The goal is to find, among 11 crystals of four elements, a crystal with a formation energy of -1.79 eV/atom. A deviation of 0.08 eV/atom is accepted. The formation energy of each candidate is computed separately with PBEsol in VASP.

Earlier calculations give the mean nearest-neighbour distance for every candidate. The following table lists them.

```
candidate    structure  mean nearest-neighbour distance (Å)
YTaCu2Si4         P4mm                                2.511
La2SnPbO6       P4/mmm                                2.252
ZnCd3SeS3           Pm                                2.438
Mn3Cu2PtSb3       P3m1                                2.596
LiAlPBr         P6_3mc                                2.365
RbHSO4          P2_1/c                                1.539
Nb2CoCuSn2        P3m1                                2.610
FeNiAgPb          P4mm                                2.689
In3AsPN           P3m1                                2.368
Zr2Hf2CN3          R3m                                2.258
Sr2MgSO6         Fm-3m                                1.922
```

Within crystals of four elements, the mean nearest-neighbour distances and formation energies from earlier results mostly rise together. A larger mean nearest-neighbour distance thus points to a higher formation energy. This guides which candidate is tried next. First, ZnCd3SeS3 is calculated. The result is -0.64 eV/atom. The target is lower than this result. A candidate with a smaller mean nearest-neighbour distance is therefore chosen. La2SnPbO6, at 2.252 Å, gives -1.92 eV/atom. A straight line through the last two results puts the target at a mean nearest-neighbour distance of about 2.271 Å. Of the crystals left, Zr2Hf2CN3 comes nearest with 2.258 Å, and it gives -1.75 eV/atom. The tolerance is met by this crystal. The search took three runs in total.